## Finding the right pressure for a chosen density in AlBN2 (P3m1)

At which pressure does the density of AlBN2 (P3m1) reach 2.67 g/cm³, within 0.01 g/cm³? Calculations with PBE+D3(BJ) in VASP can answer this. Runs were possible at a fixed set of settings only. These were 0, 1.5, 3 and 4.5 GPa.

We start at 4.5 GPa. The result is 2.73 g/cm³.

It is known that pressure raises the density. With the value too high, the search turns to 3 GPa. The result there is 2.66 g/cm³.

The value is within the tolerance. No further runs are needed.

Between the runs, interpolation places the exact target of 2.67 g/cm³ at around 3.21 GPa.